Search over strain along [1-100] under uniaxial stress for the mean nearest-neighbour distance of SiGe (wurtzite)

Goal: find the strain along [1-100] under uniaxial stress at which the mean nearest-neighbour distance of SiGe (wurtzite) reaches 2.3864 Å, within 0.0010 Å. Calculations with PET-MAD-S 1.6 in UPET 0.3.1. Runs are possible only at -2.25, -1.5, -0.75 and 0 %.

Starting at 0 %: 2.4018 Å. Current result: too high. Because stretching a crystal usually moves its atoms apart, −0.75 % is the setting to try next. The run gives 2.3939 Å.

The last two runs put the target at about −1.46 % on a straight line. The closest setting, −1.5 %, gives 2.3862 Å. Done: 2.3862 Å at −1.5 %. Three runs in all.